Finding the biaxial strain in the (0001) plane at which In3Te2S (P-3m1) reaches the wanted strain normal to the plane

Using MACE-MPA-0 in MACE 0.3.16, I looked for the biaxial strain in the (0001) plane that brings the strain normal to the plane of In3Te2S (P-3m1) to -0.8 %, to within 0.2 %. Keep in mind that we can run it at -1.5, -0.75, +0.75 and +1.5 %, and at no other setting.

Starting at +1.5 %, the result was -1.6 %. Up to now the value is too low. It is known that a crystal that is stretched in a plane usually gets thinner across it. Following that, the search moves on to -0.75 %, where the result is 0.9 %. A straight line through the last two runs reaches the target at about +0.78 %. The nearest setting available is +0.75 %, which gave -0.8 %. That meets the target within the tolerance, so there was no need to go further. In all, the search used three runs.